What we want is the biaxial strain in the (001) plane at which CoPtSiGe (Pm) has a volume per atom of 14.49 Å³, give or take 0.02 Å³. To find it, we run PET-OMat-S calculations in UPET. Our options for the calculation are -1.5, -0.75, 0, +0.75 and +1.5 %. Any answer has to be one of these.

At −0.75 %, the first calculation comes out at 14.27 Å³. So far the result is too low. We know that stretching a crystal usually gives it more volume. That points us to 0 %, which comes out at 14.38 Å³. Drawing a straight line through these two points, the target falls at roughly +0.75 %. We go to +0.75 %, the closest setting we can use, and get 14.48 Å³. Close enough to 14.49 Å³, and the search ends after three runs.